Our target is a volume per atom of 25.54 Å³ for CaSe (rock salt), within 0.03 Å³, and the setting to vary is the strain along [001] under uniaxial stress. Each run is a PBEsol calculation in VASP. Any answer has to come from a short list, since runs are available at 0, +1, +2 and +3 % and nowhere in between.

The opening run is made at 0 % and returns 25.35 Å³. So far the value is too low. Since stretching a crystal usually gives it more volume, the next setting to try is +2 %, which gives 25.72 Å³. On a straight line through the last two points, the target falls at about +1.0 %. The closest setting we can use is +1 %, and it yields 25.54 Å³. That is within the tolerance, so the search stops here.